Tuning the mean nearest-neighbour distance of HfTi2CN2 (P3m1) through the biaxial strain in the (11-20) plane

Which biaxial strain in the (11-20) plane puts the mean nearest-neighbour distance of HfTi2CN2 (P3m1) at 2.0560 Å, allowing 0.0050 Å either way? Runs with PET-OMAD-S in UPET provide the answer. The calculations could be run only at -4.5, -3, -1.5 and 0 %.

At 0 %, the first calculation yields 2.1477 Å.

The result is too high. Basic physics says that stretching a crystal usually moves its atoms apart. This makes −3 % the sensible next setting. It returns 2.0847 Å.

The last two runs define a straight line. It hits the target at roughly −4.4 %. At −4.5 %, the nearest setting, the value is 2.0525 Å.

It lies within the tolerance of the target. No further run is needed.

Here are all the runs, in the order they were carried out.

| strain (%) | mean nearest-neighbour distance (Å) |
|---|---|
| 0 | 2.1477 |
| −3 | 2.0847 |
| −4.5 | 2.0525 |